## Biaxial strain in the (001) plane and the volume per atom of ZrTiN2 (P4/mmm)

This part of the data set records a search for the biaxial strain in the (001) plane that brings the volume per atom of ZrTiN2 (P4/mmm) to 11.207 Å³, to within 0.040 Å³, using calculations with PBE in Quantum ESPRESSO. Runs can be carried out at -2.4, -1.2, 0, +1.2 and +2.4 % and at no other settings.

The search begins at 0 %, where the result is 11.004 Å³. The value so far was too low, and since stretching a crystal usually gives it more volume, the search moved to +2.4 %, which gave 11.414 Å³. Drawing a straight line through the two most recent results puts the target at about +1.2 %. The closest setting that can be used is +1.2 %, which gives 11.202 Å³. This meets the target of 11.207 Å³ within the tolerance, and the search stopped after three runs in total.